To find which of 10 crystals of four elements reaches an effective electron mass of 0.487 mₑ, to within 0.006 mₑ, the candidates go through PBEsol calculations in VASP one at a time.

From earlier calculations, the band gap of each candidate is already known:

```
candidate           band gap (eV)
SiGeP2O (P2_1)               0.99
Al2Ga2InP5 (R3m)             1.14
LaLu2AlO6 (I4/m)             1.92
ZrHfGe2O8 (P-1)              2.59
Sc3GaIn3N7 (R3m)             0.55
Na2HgSiO4 (C222_1)           1.63
Zr2HfSnO8 (P-4m2)            2.53
Ga3InHg2Se8 (C2)             0.77
Li2AlInTe4 (I-4)             1.76
Zr3Hf3N4O6 (Cm)              2.71
```

The search is guided by earlier results for crystals of four elements, in which a larger band gap usually came with a larger effective electron mass.

1. The first candidate is Al2Ga2InP5, with an effective electron mass of 0.376 mₑ.
2. The result is too low. Aiming higher, we pick a candidate with a larger band gap, namely Na2HgSiO4 with 1.63 eV, and obtain 0.460 mₑ.
3. If the last two results are joined by a straight line, the target falls at a band gap of roughly 1.79 eV. Of the remaining crystals, Li2AlInTe4 (1.76 eV) is nearest, and it yields 0.485 mₑ.

That is close enough to the target to end the search, after three runs, with this crystal.